## Finding the biaxial strain in the (0001) plane at which CuAu3Sn4 (P-3m1) has the required in-plane stress

This section looks for the biaxial strain in the (0001) plane at which the in-plane stress of CuAu3Sn4 (P-3m1) is −2.00 GPa, within 0.20 GPa. All runs use PET-OMat-S in UPET 0.3.1. The accessible settings are limited to -2, -1, +1 and +2 %, and no intermediate values can be run.

Starting at +1 %, the result is 1.13 GPa.

Physically, more stretching needs more tensile stress. The value so far being too high, the next run uses −2 % and produces −2.03 GPa. This is within the tolerance of the target, and the search ends.